We search 12 crystals that contain nitrogen for a density of 7.5 g/cm³, within 0.2 g/cm³, calculating one candidate at a time with PBE in SIESTA 5.4.2. The mean atomic mass is known for all candidates. The table collects it.

```json
[
  {"candidate": "TiMoN2", "structure": "P-3m1", "mean atomic mass (u)": 42.96},
  {"candidate": "Mg3Si2Ge2SnN8", "structure": "P1", "mean atomic mass (u)": 31.57},
  {"candidate": "NbN", "structure": "P-62m", "mean atomic mass (u)": 53.46},
  {"candidate": "Zr2CN", "structure": "R-3m", "mean atomic mass (u)": 52.12},
  {"candidate": "Cr2WMoN4", "structure": "P3m1", "mean atomic mass (u)": 54.98},
  {"candidate": "AlGa2In3N6", "structure": "Cm", "mean atomic mass (u)": 49.58},
  {"candidate": "Ti2NbCN2", "structure": "Imm2", "mean atomic mass (u)": 38.11},
  {"candidate": "Sc5InN6", "structure": "C2/m", "mean atomic mass (u)": 35.30},
  {"candidate": "GaAlN2", "structure": "Pmc2_1", "mean atomic mass (u)": 31.18},
  {"candidate": "Ta2NbN3", "structure": "P-62m", "mean atomic mass (u)": 82.80},
  {"candidate": "YSc5N6", "structure": "C2/m", "mean atomic mass (u)": 33.14},
  {"candidate": "Ti7CrCN3", "structure": "C2", "mean atomic mass (u)": 36.76}
]
```

Earlier results for crystals that contain nitrogen show that those with a higher mean atomic mass mostly have a higher density. We use this to guide the choice.

1. The first candidate is Ta2NbN3. It gives 11.9 g/cm³.
2. That is too high, so we turn to a crystal with a lower mean atomic mass: Cr2WMoN4, with 54.98 u. It gives 9.9 g/cm³.
3. We need a lower value, so we choose Ti2NbCN2, with a lower mean atomic mass of 38.11 u. Its result is 6.2 g/cm³.
4. Joining the last two results with a straight line, we expect the target near a mean atomic mass of 44.04 u. The nearest candidate left is TiMoN2, with 42.96 u. It yields 7.2 g/cm³.
5. We fit a straight line to the last two results and read off a mean atomic mass of about 44.41 u. Next is AlGa2In3N6, whose mean atomic mass of 49.58 u is closest. It gives 6.0 g/cm³.
6. Against the rule of thumb, AlGa2In3N6 leaves us further from the target, which shows the limits of the mean atomic mass as a guide. We need a higher value, so we choose NbN, with a higher mean atomic mass of 53.46 u. Its result is 7.6 g/cm³.

NbN gives 7.6 g/cm³, which meets the target of 7.5 g/cm³.